# On the biaxial strain in the (001) plane required for a prescribed volume per atom of Fe2CoCu (P2/m)

This study seeks the biaxial strain in the (001) plane that brings the volume per atom of Fe2CoCu (P2/m) to 11.83 Å³, within 0.03 Å³, by means of CHGNet 0.3.0 calculations with the chgnet package. Runs could be performed exclusively at 0, +1.2, +2.4 and +3.6 %, and no intermediate settings were considered.

An initial calculation at 0 % yields 11.48 Å³.

The current value is too low. As stretching a crystal usually gives it more volume, the appropriate next setting is +2.4 %, for which the calculation returned 11.83 Å³. This falls within the tolerance, and the search is accordingly concluded.